We want a density of 8.26 g/cm³ for NiGe (Pnma), within 0.01 g/cm³. The setting to change is the biaxial strain in the (001) plane. All runs are r2SCAN calculations in the unnamed plane-wave code. Only a fixed set of settings can be used. These are -3, -2, -1 and 0 %.

We start at 0 %. The result is 8.20 g/cm³. From physics we know that stretching a crystal usually lowers its density. The current value is too low, so we move to −2 %. The result is 8.33 g/cm³. The linear estimate from the last two runs is about −0.9 %. The closest setting we can use is −1 %. There the result is 8.26 g/cm³. It is within the tolerance. So three runs were enough to reach the target.